Here we search 11 crystals of space group C2 for a minimum direct gap of 4.1 eV, allowing 0.1 eV. The calculations use PBEsol in ABINIT and treat one candidate at a time.

Earlier calculations provide the formation energy of every candidate, which we collect here.

| candidate | formation energy (eV/atom) |
|---|---|
| Li4YSbO6 | -2.26 |
| Si3SnO8 | -2.46 |
| Li4YTaO6 | -2.70 |
| NaCuH2O2 | -0.97 |
| NaCuH2Se2 | -0.21 |
| TaNb3N4 | -1.35 |
| SnC3O8 | -1.08 |
| Li4YVO6 | -2.50 |
| ScGaSi2O7 | -2.82 |
| NaCuH2S2 | -0.36 |
| LuScSi2O7 | -3.27 |

Among crystals of space group C2, a higher formation energy has mostly gone together with a smaller minimum direct gap in earlier results. This helps us decide which candidate to try next. We start the search with Si3SnO8 and obtain 3.5 eV. We are below the target, and a crystal with a lower formation energy comes next: ScGaSi2O7, at -2.82 eV/atom. Its result is 4.2 eV. This is close enough to the target, so we have found the crystal in question.